The lattice parameter b of In5Sb2As3 (Cm) is calculated at several values of share of In replaced by Al with PBEsol in Quantum ESPRESSO 7.5, until it reaches 4.236 Å to within 0.010 Å. Results can only be obtained for 0, 20, 60, 80 and 100 %.

The first run, at 60 %, gives 4.273 Å. As the result is too high and the direction is not yet known, a further run is made at 20 %. This gives 4.375 Å. A straight line through the last two runs reaches the target at about 75 %. The nearest available setting is 80 %, which gives 4.215 Å. No setting meets the tolerance. The target of 4.236 Å lies between the results for the neighbouring settings 60 % and 80 %, but neither is close enough. The nearer is 80 %, with 4.215 Å, and a straight line between the two results reaches the target at about 73 %.